Finding a target Fermi velocity among crystals that contain gallium

Our goal is a Fermi velocity of 2.67 ×10⁵ m/s, within 0.50 ×10⁵ m/s, among 12 crystals that contain gallium. We compute the Fermi velocity of one candidate after another with WC in SIESTA 5.4.2.

The next table collects the volume per atom for each candidate, as found in earlier calculations.

| candidate | volume per atom (Å³) |
|---|---|
| GaInBi2 (R-3m) | 28.16 |
| GaP (rock salt) | 16.79 |
| GaAgO2 (P3m1) | 13.43 |
| GaFe3 (Cu3Au type) | 11.83 |
| AlGaAu (half-Heusler) | 18.62 |
| GaAuPdSb (P3m1) | 19.90 |
| GaIn2 (CdI2 type) | 23.87 |
| GaCuO2 (R3m) | 12.00 |
| TiGa (P4/mmm) | 15.29 |
| Ga2Au (antifluorite) | 19.31 |
| Al2Ga (CdI2 type) | 16.62 |
| Ga2Cu (CdI2 type) | 14.90 |

Earlier results for crystals that contain gallium show that those with a larger volume per atom mostly have a higher Fermi velocity. We use this to guide the choice.

1. We begin the search with GaP and obtain 8.40 ×10⁵ m/s.
2. That is too high, so we turn to a crystal with a smaller volume per atom: GaFe3, with 11.83 Å³. It gives 2.81 ×10⁵ m/s.

GaFe3 gives 2.81 ×10⁵ m/s, which meets the target of 2.67 ×10⁵ m/s.